This section looks for one among 9 crystals with the Heusler structure with a Debye temperature of 298 K, within 10 K. Candidates are calculated one at a time with PET-OMat-S in UPET. The following table collects known values. It lists the mean nearest-neighbour distance of each candidate, as found in earlier calculations.

| candidate | mean nearest-neighbour distance (Å) |
|---|---|
| LiAlAg2 | 2.7442 |
| V2WMo | 2.6652 |
| Ta2VOs | 2.7446 |
| TiCo2Mo | 2.5963 |
| TiMnCo2 | 2.5320 |
| CdCu2Pb | 2.8940 |
| Ac2ZnSn | 3.4762 |
| Li2GdIn | 2.9958 |
| Mn2MoSi | 2.5030 |

Earlier work on crystals with the Heusler structure gives a rule. A larger mean nearest-neighbour distance mostly means a lower Debye temperature. The search follows this rule. The first calculation is for CdCu2Pb. Its Debye temperature is 93 K. This falls short of the target. The next crystal, Mn2MoSi, has a smaller mean nearest-neighbour distance of 2.5030 Å. Its result is 524 K. By a linear estimate, the target needs a mean nearest-neighbour distance of about 2.7080 Å. Among the remaining crystals, LiAlAg2 is closest (2.7442 Å). It gives 304 K. That matches the target. No further crystal needs to be checked.